A crystal with a formation energy of -0.50 eV/atom, within a tolerance of 0.07 eV/atom, is sought among 11 crystals of space group C2/m that contain silicon. Calculations are performed one crystal at a time, with r2SCAN in the unnamed plane-wave code. The table below lists the candidates together with their mean atomic mass, which is available beforehand.

```json
[
  {"candidate": "WMoSi4", "mean atomic mass (u)": 65.4},
  {"candidate": "Si3CO8", "mean atomic mass (u)": 18.7},
  {"candidate": "Ni5Si3Ge2", "mean atomic mass (u)": 52.3},
  {"candidate": "W2MoSi6", "mean atomic mass (u)": 70.2},
  {"candidate": "Pd3PtSi8", "mean atomic mass (u)": 61.6},
  {"candidate": "Ti2SiGe", "mean atomic mass (u)": 49.1},
  {"candidate": "ZrSiGe2O8", "mean atomic mass (u)": 32.7},
  {"candidate": "HfTiMo2Si4", "mean atomic mass (u)": 66.3},
  {"candidate": "Pt5Si3Ge2", "mean atomic mass (u)": 120.5},
  {"candidate": "Pd5Si3Ge2", "mean atomic mass (u)": 76.2},
  {"candidate": "HfTiSi4", "mean atomic mass (u)": 56.4}
]
```

The choice of candidates is guided by earlier results for crystals of space group C2/m that contain silicon, in which a higher mean atomic mass mostly goes with a higher formation energy. Ni5Si3Ge2 was calculated first and yielded -0.18 eV/atom. To bring the value down, the search moved to a lower mean atomic mass: Ti2SiGe, with 49.1 u, gave -0.51 eV/atom. This crystal reproduces -0.50 eV/atom within the tolerance and is therefore the one that was looked for.